Transverse strain of AlB5N6 (P3m1) as a function of strain along [1-100] under uniaxial stress

The question here is at which strain along [1-100] under uniaxial stress the transverse strain of AlB5N6 (P3m1) comes within 0.02 % of -0.12 %. I answered it with PET-OMat-S+D3(BJ) calculations in UPET 0.3.1. The answer has to come from runs at -2, -1, +1 and +2 %, as I cannot run at any other setting.

My first run was at +2 %, and the result is -0.22 %.

The current value is too low. From physics, a crystal that is stretched in one direction usually shrinks across it. The next setting is therefore +1 %, and there the value is -0.11 %.

This is within the tolerance, so I ended the search here.

An interpolation between the runs gives about +1.09 % for exactly -0.12 %.